This study addressed the number of layers required for an ionisation energy of 6.09 eV in ZnCd3Se4 (I-42m), within 0.02 eV. The ionisation energy was calculated with PBE+D3(BJ) using VASP 6.6.1. Only the settings 1, 2, 3 and 5 layers were available for the calculations.

At 2 layers, the initial run resulted in 5.88 eV. The result fell short of the target. Since one run could not indicate the direction, a further run followed at 5 layers, which gave 5.75 eV.

Reversing the direction of the last step, a run at 1 layer gave 6.08 eV. The target of 6.09 eV was thus met within the tolerance, and no further runs were made.